We search 13 crystals of space group P6_3mc for a mean nearest-neighbour distance of 2.51 Å within 0.03 Å, running PBE+D3(BJ) in GPAW on one candidate after another. Each candidate's mean atomic mass is already known and appears below.

| candidate | mean atomic mass (u) |
|---|---|
| ZnS | 48.7 |
| Li2SO | 15.5 |
| WAsBr | 112.9 |
| AlGaBAs3 | 55.4 |
| GaInBiI | 130.1 |
| TaSe2 | 113.0 |
| TaSeS | 97.3 |
| NbBiC2 | 81.5 |
| GaInBiBr | 118.4 |
| LiGaGe | 49.8 |
| MoPBr | 68.9 |
| GaInBiCl | 107.2 |
| GaInBiF | 103.1 |

The choice draws on earlier results for crystals of space group P6_3mc: where the mean atomic mass is higher, the mean nearest-neighbour distance is mostly larger as well. We start with ZnS, which gives 2.33 Å. Below target. Next comes MoPBr, with a higher mean atomic mass (68.9 u), and the result is 2.49 Å. That value meets the target, which identifies this crystal and ends the search.